Let us ask at what biaxial strain in the (0001) plane the in-plane stress of MgCdGeSnO6 (R3) equals -4.9 GPa, allowing a tolerance of 1.0 GPa. The answer comes from calculations with PET-OMat-S, made in UPET. Calculations are available only at the following settings: -3, -1.5, +1.5 and +3 %.

Starting at -3 %, we find -10.9 GPa. It helps here to recall that more stretching needs more tensile stress. The value obtained so far is too low, so the next run uses +1.5 %, on the side this indicates, and yields 4.8 GPa. A straight line through the last two points meets the target at about -1.3 %. The nearest available setting, -1.5 %, yields -5.3 GPa. That is within the tolerance, and the search stops here.